A sequence of runs with r2SCAN in VASP 6.6.1 is carried out to identify the biaxial strain in the (100) plane at which the density of Sc3Al2GaN6 (Amm2) equals 3.880 g/cm³ within 0.010 g/cm³. The settings considered here are restricted to -2.4, -1.2, 0, +1.2 and +2.4 %.

A first calculation at 0 % gives 3.994 g/cm³. It is known that stretching a crystal usually lowers its density. With the current value too high, the calculation was therefore repeated at +1.2 %, which yielded 3.935 g/cm³. A linear estimate from the last two runs places the target near +2.3 %. The closest setting available is +2.4 %, and it yields 3.876 g/cm³. The target is thus reached within the tolerance, and the search was completed after three runs.